# Finding the pressure that gives CoSe (NiAs type) the wanted volume per atom

For CoSe (NiAs type), we want the pressure at which its volume per atom equals 14.25 Å³ within 0.03 Å³. Runs with r2SCAN in GPAW 26.7.0 settle this. Only the settings 0, 2, 4 and 8 GPa were available for the calculations.

The search begins at 0 GPa, with a result of 14.44 Å³. The value so far is too high. Since pressure lowers the volume per atom, the next setting should lie on the side that corrects this, so we try 4 GPa, which gives 14.07 Å³. Drawing a straight line through the last two results, we expect the target at about 2.1 GPa. The nearest setting we can use is 2 GPa. It gives 14.25 Å³. That is close enough to the target of 14.25 Å³, and the search stops after three runs.

All of the runs described above are gathered in the table that follows, in the order they were made.

```
pressure (GPa),volume per atom (Å³)
0,14.44
4,14.07
2,14.25
```